### Finding the right pressure for a chosen volume per atom in Zn3GaInO6 (R3m)

The aim here is to find the pressure at which Zn3GaInO6 (R3m) has a volume per atom of 11.21 Å³, give or take 0.05 Å³, using calculations with PBE in Quantum ESPRESSO 7.5. Any answer has to come from a short list, since runs are available at 0, 5, 10 and 15 GPa and nowhere in between.

At 0 GPa, the starting point, the result is 12.22 Å³. At this point the value is too high. It is well established that pressure lowers the volume per atom, so 10 GPa is the sensible next step. It gives 11.51 Å³. Drawing a straight line through the two most recent results puts the target near 14.2 GPa. We run at 15 GPa, the closest setting on offer, and get 11.22 Å³. That is within the tolerance, so the search stops here.